# YInPt2P (P4/nmm): lattice parameter a controlled by pressure

We look for the pressure that brings the lattice parameter a of YInPt2P (P4/nmm) to 4.31 Å, within 0.01 Å, using PBEsol calculations in VASP. Only the settings 0, 5, 10 and 15 GPa are available for runs.

The first run, at 0 GPa, gives 4.37 Å. So far the value is too high, and pressure usually shortens the lattice parameters. Hence the next run uses 5 GPa. Result: 4.31 Å. The target 4.31 Å is met within the tolerance, and the search ends.